A crystal with a chosen formation energy among crystals of space group R-3m

The question was which of 13 crystals of space group R-3m comes to a formation energy of -0.79 eV/atom, within 0.08 eV/atom. I calculated the formation energy one candidate at a time with LDA in SIESTA 5.4.2. The following table gives the mean nearest-neighbour distance of all the candidates, as found in earlier calculations.

```
candidate   mean nearest-neighbour distance (Å)
Sb2Te3                                     3.04
Zn2Ga3InO8                                 1.98
W2SiC                                      2.25
Ta2Nb3N5                                   2.17
GaS                                        2.33
Sn2Se3S                                    2.66
CdPb3S4                                    2.85
AgSn2As2                                   2.74
AlAuBr4                                    2.69
PbSb2Te4                                   3.08
ZrTiN2                                     2.16
AuPt                                       2.80
HgPb3S4                                    2.86
```

Among crystals of space group R-3m, a larger mean nearest-neighbour distance has mostly gone with a higher formation energy in earlier results, which helped decide which candidate to try.

The search began with CdPb3S4, at -0.69 eV/atom. Since the result was above the target, I moved to AuPt, with a smaller mean nearest-neighbour distance of 2.80 Å, and got 0.04 eV/atom. The result for AuPt moved away from the target, against the rule of thumb, so the mean nearest-neighbour distance is clearly not all that counts. I carried on with the search from there. Being too high, the result pointed to a crystal with a smaller mean nearest-neighbour distance. That was GaS, at 2.33 Å, with a result of -0.75 eV/atom. That matches -0.79 eV/atom, so this crystal is the one the search was after.